The goal is a substitution energy of 1.3 eV, within 0.2 eV. There are 11 antimony-doped crystals to choose from, and each is calculated with PBEsol in VASP 6.6.1 only when needed.

Earlier calculations give the distance to the site's neighbours of each candidate, listed in the table below.

| candidate | crystal structure | defect | mean distance to neighbours (Å) |
|---|---|---|---|
| Se | C2 | Sb-doped, +2% biaxial strain in the (11-20) plane, cell of 24 atoms | 2.6897 |
| LaAu2Si2 | I4/mmm | Sb-doped, −1% biaxial strain in the (001) plane, cell of 25 atoms | 2.7572 |
| Si9Ge | I-4 | Sb-doped, cell of 30 atoms | 2.5758 |
| KAlSiO4 | P6_3 | Sb-doped, cell of 42 atoms | 1.9544 |
| Sn3Te2Se | P-3m1 | Sb-doped, −0.75% biaxial strain in the (0001) plane, cell of 24 atoms | 3.0223 |
| CdHg4Te5 | R3m | Sb-doped, cell of 30 atoms | 2.7223 |
| Si3Ge3N8 | P31c | Sb-doped, cell of 28 atoms | 2.0422 |
| Al4GaInAs6 | C222 | Sb-doped, cell of 24 atoms | 2.6176 |
| TiSiO4 | F-43m | Sb-doped, cell of 24 atoms | 1.9742 |
| Sr4As2O | I4/mmm | Sb-doped, cell of 35 atoms | 3.4219 |
| Na2Mn2AsP | P4mm | Sb-doped, cell of 24 atoms | 2.5694 |

Among antimony-doped crystals, earlier results show that a larger distance to the site's neighbours mostly goes with a lower substitution energy. We use this to choose the next candidate.

The search begins with Sb-doped Se, whose substitution energy is -0.1 eV. With the value below the target, Sb-doped Si9Ge is chosen for its smaller distance to the site's neighbours of 2.5758 Å. It yields 0.9 eV. Next, a linear estimate from the last two results gives a distance to the site's neighbours of about 2.5302 Å, so Sb-doped Na2Mn2AsP (2.5694 Å) is calculated. It gives 1.3 eV. So Sb-doped Na2Mn2AsP is the answer, with 1.3 eV, found after three runs.